Question: which pressure brings the volume per atom of GeFe2O4 (spinel) to 10.188 Å³, within 0.030 Å³? We use r2SCAN calculations in the unnamed code to find out. You can run the calculation at 0, 3, 6 and 12 GPa, but at no other setting.

The search starts at 0 GPa, with a result of 10.519 Å³.

With 6 GPa we get 10.193 Å³. We chose this setting because the last value was too high and pressure lowers the volume per atom. This lies within the tolerance. The search took two runs.